The aim is to find, among 13 crystals of four elements, one with an effective hole mass of 1.8 mₑ, within 0.1 mₑ. Candidates are calculated one by one with PBE in CP2K. The crystal structures were relaxed beforehand with PBE+D3(BJ). The table lists the band gap for each candidate, taken from earlier calculations.

| candidate | structure | band gap (eV) |
|---|---|---|
| W2MoSe2S4 | Cm | 0.889 |
| WMoTe2Se2 | Imm2 | 0.645 |
| ScSb3Te4Se2 | Pm | 0.416 |
| TiSb2H2O6 | P-3m1 | 2.258 |
| ZrPtSe2S2 | Pm | 0.341 |
| W3MoSeS7 | P3m1 | 0.695 |
| LaBiS2O | P4/nmm | 0.812 |
| TaMo2SbO11 | R3m | 2.712 |
| Hf2BrN2Cl | R3m | 2.024 |
| ZrHf3Se4S4 | P3m1 | 0.524 |
| ZrGePb2O6 | Pmm2 | 1.966 |
| LiNbSb2O6 | P4mm | 0.559 |
| Y2TeSeO | R3m | 0.374 |

Within crystals of four elements, earlier results indicate that the effective hole mass is mostly larger where the band gap is larger. This guides which candidate comes next.

The first run, on TiSb2H2O6, yields 2.1 mₑ.

Since the result lies above the target, ZrGePb2O6 comes next, with a smaller band gap of 1.966 eV. Its value is 0.5 mₑ.

Linear estimate: a band gap of about 2.203 eV. Nearest remaining candidate: Hf2BrN2Cl, at 2.024 eV, giving 1.1 mₑ.

The search closes here. From the results and the rule used to pick candidates, the wanted band gap lies between 2.024 eV and 2.258 eV, and none of the untried crystals has a value in that range. Closest so far: TiSb2H2O6, with 2.1 mₑ.